**Drude plasma energy among crystals of space group P-6**

Among 8 crystals of space group P-6, one is sought whose Drude plasma energy equals 4.049 eV, to within 0.050 eV. Candidates are calculated one after another with r2SCAN, using the unnamed code.

For each candidate the volume per atom is known from prior calculations, as set out below.

```
candidate  volume per atom (Å³)
HfTaVN3                   10.98
ZrTaVN3                   11.05
Ta2MoN3                   11.21
TiTaVN3                   10.39
Ta2VN3                    10.66
Ta2NbN3                   11.41
Ta2WN3                    11.19
TaNbVN3                   10.65
```

Prior results for crystals of space group P-6 suggest that the Drude plasma energy is mostly higher where the volume per atom is larger, and the search makes use of this relation.

The first calculation concerns TiTaVN3 and yields a Drude plasma energy of 3.177 eV. As the result is too low, HfTaVN3 is chosen next, its volume per atom of 10.98 Å³ being larger. It produces 3.179 eV. Because this value is below the target, the next calculation concerns Ta2MoN3, whose volume per atom is larger, at 11.21 Å³. It returns 4.074 eV. This crystal thus satisfies the condition of the search, which ends here.